Selecting from crystals of three elements by maximum zone-centre phonon frequency without LO shift

Among 10 crystals of three elements, we look for one with a maximum zone-centre phonon frequency without LO shift of 474.8 cm⁻¹ within 20.0 cm⁻¹. SevenNet-l3i5 calculations in SevenNet handle one candidate after the other.

The following table lists the mean nearest-neighbour distance for each candidate, taken from earlier calculations.

```json
[
  {"candidate": "CaSiB12 (P4/mmm)", "mean nearest-neighbour distance (Å)": 1.858},
  {"candidate": "VCr2N3 (R32)", "mean nearest-neighbour distance (Å)": 2.028},
  {"candidate": "Al2BSb3 (I-4m2)", "mean nearest-neighbour distance (Å)": 2.525},
  {"candidate": "Cs4AgF5 (C2/m)", "mean nearest-neighbour distance (Å)": 2.598},
  {"candidate": "Sn2TeN (Pmm2)", "mean nearest-neighbour distance (Å)": 2.631},
  {"candidate": "Ag3Au3Sn2 (R3m)", "mean nearest-neighbour distance (Å)": 2.895},
  {"candidate": "CoNiCu2 (P4mm)", "mean nearest-neighbour distance (Å)": 2.486},
  {"candidate": "InAuO (P4/mmm)", "mean nearest-neighbour distance (Å)": 2.337},
  {"candidate": "Co5CuRu (P-6m2)", "mean nearest-neighbour distance (Å)": 2.495},
  {"candidate": "MgGaN (P4/nmm)", "mean nearest-neighbour distance (Å)": 2.040}
]
```

The search draws on a trend from earlier results: crystals of three elements with a larger mean nearest-neighbour distance mostly have a lower maximum zone-centre phonon frequency without LO shift.

For InAuO, the first candidate, the calculation yields 188.4 cm⁻¹.

Too low, so we choose MgGaN, whose mean nearest-neighbour distance is smaller at 2.040 Å. Its result is 429.8 cm⁻¹.

A straight line through the last two results puts the target at a mean nearest-neighbour distance of about 1.985 Å. Among the remaining candidates, VCr2N3 comes nearest (2.028 Å), and it gives 612.5 cm⁻¹.

After three runs, the search stops with no crystal found. The results and the search rule place the mean nearest-neighbour distance of the wanted crystal between 2.028 Å and 2.040 Å. No untried candidate lies in this interval. The nearest value comes from MgGaN, with 429.8 cm⁻¹.